Which of 9 crystals of space group P-31m has a lattice parameter a of 6.398 Å, within 0.010 Å? The lattice parameter a is calculated with PBE+D3(BJ) in VASP, one candidate at a time.

The table below gives the known mean atomic mass of each candidate.

\begin{tabular}{lr}
\hline
candidate & mean atomic mass (u) \\
\hline
ZrHf2Se6 & 102.45 \\
Mg2CdCl6 & 41.52 \\
IrRuBr6 & 96.59 \\
BiBr3 & 112.17 \\
RhRuBr6 & 85.43 \\
ZrHf2S6 & 71.17 \\
Zr2HfSe6 & 92.75 \\
MgCd2Cl6 & 51.31 \\
TiCl3 & 38.55 \\
\hline
\end{tabular}

As a guide, earlier data on crystals of space group P-31m show that the lattice parameter a is mostly larger for those whose mean atomic mass is higher. The first candidate is MgCd2Cl6, with a calculated lattice parameter a of 6.541 Å. The result is too high. The next candidate, TiCl3, has a lower mean atomic mass (38.55 u) and gives 5.941 Å. From a straight line through the last two results, the target corresponds to a mean atomic mass of about 48.27 u. The nearest candidate left is Mg2CdCl6, with 41.52 u. It gives 6.399 Å. This lies inside the tolerance, which identifies this crystal as the one sought.